# Target electron affinity in films that contain strontium

Candidates: 13 films that contain strontium. Target electron affinity 3.54 eV ± 0.20 eV. One calculation per candidate, r2SCAN+D3(BJ)-ATM, the unnamed code. Band gap for each candidate, from earlier calculations:

| candidate | crystal structure | film | band gap (eV) |
|---|---|---|---|
| Sr3Ca3Ti6Se4O14(100) | – | 8 Å, Se at the surface | 1.2 |
| SrHfO3(100) | Pnma | 5.8 Å | 3.7 |
| Sr2ZnAsP(110) | Cmc2_1 | 8.2 Å | 1.4 |
| SrAlGaSe4(100) | P4/nbm | 7.7 Å | 2.9 |
| SrCaZn4P4(010) | C2/m | 4.0 Å | 1.9 |
| KSrCO3F(11-20) | P-6m2 | 13.1 Å | 4.3 |
| Sr2ZrTiO6(100) | I4/m | 8.3 Å | 3.4 |
| SrTiO3(100) | I4/mcm | 5.6 Å | 3.5 |
| SrCl2(100) | Pnnm | 16.5 Å | 5.7 |
| SrF2(311) | fluorite | 8.8 Å | 5.9 |
| Sr2ZnCu2S2O2(100) | I4/mmm | 6.0 Å | 0.7 |
| Sr3Ca3Ti6S4O14(100) | – | 8 Å, S at the surface | 1.6 |
| SrCaTi2O6(100) | – | 8 Å, O at the surface | 2.9 |

Earlier results for films that contain strontium show that a larger band gap mostly goes with a smaller electron affinity. This guides the choice of candidates here.

First candidate: Sr2ZrTiO6(100). Electron affinity: 2.91 eV. Below target, so smaller band gap next: SrAlGaSe4(100), band gap 2.9 eV, gives 3.50 eV. This is the crystal sought. Search closed.